The task is to find the thickness of a film with (0001) faces at which Li3Bi (P6_3/mmc) has an electron affinity of 2.283 eV, within 0.010 eV. The calculations are carried out with PBE in Quantum ESPRESSO. Calculations are possible at 4.3, 8.5, 12.8 and 17 Å, but not at any setting in between.

Starting at 4.3 Å, we obtain 2.104 eV.

At the extreme setting the value is too low. With no setting further out to try, the search has to continue on the opposite side, and 12.8 Å is the next candidate. Its result is 2.276 eV.

This result is close enough to the target, so no further runs are needed.